**Finding the pressure that gives Ge2SnAs (Pmm2) a chosen Fermi velocity**

Using LDA in CP2K, we look for the pressure that brings the Fermi velocity of Ge2SnAs (Pmm2) to 9.97 ×10⁵ m/s, within 0.01 ×10⁵ m/s. The runs can only be made at the following settings: 0, 2, 4 and 8 GPa.

We start at 0 GPa. This gives 9.82 ×10⁵ m/s. The first run was made at an extreme setting, and the result was below the target. This leaves settings on one side only. We therefore try 2 GPa next and obtain 9.91 ×10⁵ m/s.

Following a straight line through the last two points, the target should lie near 3.3 GPa. So the next run is at 4 GPa, the closest setting, and gives 9.97 ×10⁵ m/s. With this result close enough to 9.97 ×10⁵ m/s, the search ends after three runs.